Which of 10 crystals that contain magnesium has a band gap of 1.10 eV within 0.20 eV? The band gap is calculated with HSE06 in the unnamed plane-wave code, one candidate at a time. For all candidates, the mean atomic mass is known beforehand and listed below.

```
candidate          mean atomic mass (u)
MgO (wurtzite)                       20
MgTe (Fm-3m)                         76
MgSe (wurtzite)                      52
MgSe (P6_3mc)                        52
MgAl2O4 (spinel)                     20
MgHgSe2 (P-4m2)                      96
MgC2 (rutile)                        16
MgBr2 (CdI2 type)                    61
MgTe (rock salt)                     76
MgO (P6_3/mmc)                       20
```

Among crystals that contain magnesium, a higher mean atomic mass has mostly gone with a smaller band gap in earlier results. The choice is guided by this.

The search begins with MgO (P6_3/mmc), with a band gap of 5.05 eV.

A higher mean atomic mass should lower the result, so MgTe (rock salt) (76 u) is calculated next, giving 1.07 eV.

The search therefore ends here, with this crystal as the one sought.